### Dependence of the volume per atom of GaN (wurtzite) on biaxial strain in the (0001) plane

Calculations with LDA in CP2K are used to identify the biaxial strain in the (0001) plane that brings the volume per atom of GaN (wurtzite) to 11.48 Å³, within 0.04 Å³. Results can be obtained at 0, +1.5, +3 and +4.5 %, and at no other settings.

The search begins at 0 %, where the result is 11.22 Å³. It is known that stretching a crystal usually gives it more volume. As the value at this stage is too low, the search proceeds to +1.5 %, which gives 11.48 Å³. This agrees with the target within the tolerance, so no further calculation is required.